Calculations with PBEsol in Quantum ESPRESSO are run on 10 crystals that contain aluminium, one after the other, until one has a shear modulus of 101.51 GPa within 3.00 GPa.

The formation energy of each candidate is known from earlier calculations:

```json
[
  {"candidate": "AlB3AsP3", "structure": "P3m1", "formation energy (eV/atom)": -0.1734},
  {"candidate": "TiAlRu2", "structure": "Heusler", "formation energy (eV/atom)": -0.7335},
  {"candidate": "Al3Pt5", "structure": "Cmmm", "formation energy (eV/atom)": -0.9101},
  {"candidate": "MgZnAl2Ga2O8", "structure": "Imm2", "formation energy (eV/atom)": -2.4548},
  {"candidate": "TaAlNi2", "structure": "Heusler", "formation energy (eV/atom)": -0.4624},
  {"candidate": "AlCdCuHgSe4", "structure": "I-4", "formation energy (eV/atom)": -0.4841},
  {"candidate": "ScAlB2N4", "structure": "Pm", "formation energy (eV/atom)": -1.1024},
  {"candidate": "AlIn2P3", "structure": "I-4m2", "formation energy (eV/atom)": -0.3205},
  {"candidate": "AlGa2N3", "structure": "P3m1", "formation energy (eV/atom)": -0.8993},
  {"candidate": "Sc2AlInN4", "structure": "I4/mmm", "formation energy (eV/atom)": -1.2364}
]
```

For crystals that contain aluminium, a higher formation energy mostly goes with a lower shear modulus. The choice of candidate follows this.

The search begins with AlIn2P3. The calculated shear modulus is 35.98 GPa. The value is below the target, so we pick a lower formation energy. Sc2AlInN4 has -1.2364 eV/atom and gives 143.84 GPa. The linear estimate for the formation energy is about -0.8770 eV/atom. AlGa2N3 comes closest among the remaining candidates, at -0.8993 eV/atom. Result: 109.21 GPa. To bring the value down, a crystal with a higher formation energy is chosen. This is AlCdCuHgSe4 (-0.4841 eV/atom), which gives 20.57 GPa. This is too low. A crystal with a lower formation energy is next: TiAlRu2, with -0.7335 eV/atom. It gives 100.65 GPa. This crystal is the one that was looked for.